The task is to find which of 14 crystals of space group Fmm2 that contain sulfur has a volume per atom of 21.7 Å³, to within 0.5 Å³. Calculations with PBE in VASP give the volume per atom of one candidate at a time.

We already know the mean atomic mass of every candidate and list it below.

| candidate | mean atomic mass (u) |
|---|---|
| Li3PSe2S2 | 34.2 |
| TaTl3Se2S2 | 127.0 |
| Mg2Zn2TeSe2S | 62.1 |
| Na3SbSe2S2 | 51.6 |
| Ba6Sr6Pb4SO3 | 112.9 |
| Zn2Cd2Se3S | 78.1 |
| FeCu2SnS4 | 53.7 |
| SiSnS4 | 45.8 |
| Zn3CdSe2S2 | 66.3 |
| NbTl3Se2S2 | 116.0 |
| MgZnCd2Se2S2 | 67.1 |
| MnCu2SnSe2S2 | 65.4 |
| ZnCd3Se2S2 | 78.1 |
| Ba6Sr6Pb4S3O | 114.5 |

Earlier results for crystals of space group Fmm2 that contain sulfur show that those with a higher mean atomic mass mostly have a larger volume per atom, and this guides the choice of the next candidate.

We begin with NbTl3Se2S2 and obtain 31.2 Å³. That is too high, so the next candidate has a lower mean atomic mass: Mg2Zn2TeSe2S, at 62.1 u. It gives 25.8 Å³. Since the value is too high, the search moves to Li3PSe2S2, whose mean atomic mass is lower at 34.2 u. Its result is 21.6 Å³. The search therefore ends with this crystal, after three runs.